The aim is to identify, among 15 crystals that contain indium, a crystal whose band gap is 2.310 eV within 0.070 eV. Calculations with r2SCAN in the unnamed plane-wave code are performed on one candidate at a time. The mean nearest-neighbour distances of the candidates are known from previous calculations and are given below.

```
candidate,mean nearest-neighbour distance (Å)
Y2InN3 (P-3m1),2.40
GaInAsP (I2_12_12_1),2.45
Y2Sc2AlIn3N8 (P2),2.23
AlGa2In2Sb5 (I-4m2),2.71
YSc4InN6 (C2),2.26
InMo6S8 (R-3),2.42
AlIn5AsP5 (P3m1),2.52
Ga2In2AsP3 (Cm),2.43
LiY6In (P-6m2),3.39
Ba2MgInSi2 (Pmm2),2.97
HfInN2 (P4/mmm),2.30
InCu6Sn (P-6m2),2.60
Al5In2Sb3AsP3 (Cm),2.49
GaInAsP (Pmc2_1),2.43
NaInSnO4 (Pmc2_1),2.11
```

Prior results for crystals that contain indium suggest that the band gap is mostly smaller where the mean nearest-neighbour distance is larger, and the search makes use of this relation.

For AlIn5AsP5, the first candidate, the band gap is found to be 0.936 eV.

The value lies below the target. The next candidate is therefore NaInSnO4, with a smaller mean nearest-neighbour distance of 2.11 Å, and its calculation yields 2.316 eV.

This crystal thus satisfies the condition of the search, which ends here.